### Tuning the volume per atom of TaSbO5 (I4mm) by pressure

For TaSbO5 (I4mm), the question is which pressure gives a volume per atom of 17.29 Å³, with a tolerance of 0.20 Å³. The runs use PBEsol in CP2K 2026.2. Calculations are available only at 0, 5, 10, 15 and 20 GPa.

A first run at 0 GPa yields 18.90 Å³.

So far the value is too high. It is known that pressure lowers the volume per atom, and this points to 10 GPa as the next setting. The calculation there gives 17.33 Å³. That is close enough to the target of 17.29 Å³, and the search stops here.